Matching a target band gap within crystals that contain magnesium

The question is which of 16 crystals that contain magnesium reaches a band gap of 1.9 eV within 0.1 eV. Each candidate gets its own PW91 calculation in SIESTA. For reference, here is the formation energy of every candidate from earlier calculations.

```
candidate	structure	formation energy (eV/atom)
Mg4As2S	P3m1	-0.6151
Mg4CdS5	R3m	-1.3930
MgAg	CsCl type	-0.2771
MgSc4ZnO8	F-43m	-3.2464
MgSnO2	R-3m	-1.7311
MgZnO2	C2	-2.1196
MgCd4Te2Se3	R3m	-0.6479
Na2Mg2SeC	Pmm2	-0.1250
CaMg2Bi2	P-3m1	-0.5860
Mg5Zn3S8	R3m	-1.2066
MgSn2O5	Cmcm	-1.8144
MgHg4Te2Se3	R3m	-0.4615
MgCd4SeS4	R3m	-0.8474
Mg3CdS4	Amm2	-1.2560
MgTe	wurtzite	-0.9087
MgZrAl2O6	P4/mmm	-2.8963
```

The choice is guided by earlier results for crystals that contain magnesium, where a higher formation energy has mostly come with a smaller band gap.

My first calculation is for MgSc4ZnO8. The result is 3.6 eV. Too high, so I move to a higher formation energy and pick MgSn2O5 (−1.8144 eV/atom). The result is 1.4 eV. Going by a straight line through the last two results, the target lies near a formation energy of −2.1399 eV/atom. The closest remaining candidate is MgZnO2, at −2.1196 eV/atom, which gives 1.9 eV. That matches the target of 1.9 eV, so the search ends here after three runs.